**Search among crystals that contain cadmium for a given bulk modulus**

The question is which of 13 crystals that contain cadmium has a bulk modulus of 92.99 GPa, within 2.00 GPa. The bulk modulus is calculated for one candidate at a time with PET-MAD-S 1.6 in UPET.

Earlier calculations give the mean nearest-neighbour distance of each candidate, as listed below.

| candidate | structure | mean nearest-neighbour distance (Å) |
|---|---|---|
| CdPb3S4 | R-3m | 2.898 |
| Na2CdSi | F-43m | 2.983 |
| ZnCd4Te5 | R3m | 2.778 |
| Cd2SnF6 | Cmcm | 2.367 |
| BeCd3SeS3 | P3m1 | 2.414 |
| CdSb2 | P2_1/m | 2.966 |
| Cd2SnF6 | Cmmm | 2.367 |
| CdHgS2 | P4/mmm | 2.739 |
| Sc3CdC | Pm-3m | 2.451 |
| Li3Cd3Ag6Sn4 | Cm | 2.932 |
| Li5CdAg6Sn4 | Fmm2 | 2.905 |
| ZnCd2N2 | I4/mmm | 2.059 |
| ZnCdSn6Te8 | I4/mmm | 3.053 |

In earlier results for crystals that contain cadmium, the bulk modulus is mostly lower where the mean nearest-neighbour distance is larger. This is used to choose the next candidate.

1. A first calculation, for Li5CdAg6Sn4, yields a bulk modulus of 54.08 GPa.
2. This is too low, so a crystal with a smaller mean nearest-neighbour distance is next: Sc3CdC, with 2.451 Å. It gives 91.89 GPa.

That value lies close enough to 92.99 GPa, and this crystal ends the search after two runs.